Search over share of Se replaced by S for a target mean nearest-neighbour distance in Ge2Sn2TeSe3 (Pm)

At which share of Se replaced by S does the mean nearest-neighbour distance of Ge2Sn2TeSe3 (Pm) reach 2.578 Å, within 0.005 Å? Calculations with rev-vdW-DF2 in VASP answer this question. For this search, the permitted settings are 0, 33.3, 66.7 and 100 % and no others.

A first run at 33.3 % results in 2.653 Å. This is above the target, and one run does not show which way to go, so a second run is made at 0 %. It gives 2.687 Å. At 66.7 %, on the opposite side, the result is 2.607 Å. According to a straight line through the last two runs, about 91 % should meet the target. The run at 100 %, the closest setting, gives 2.577 Å. The target of 2.578 Å is met within the tolerance, and no further runs are needed.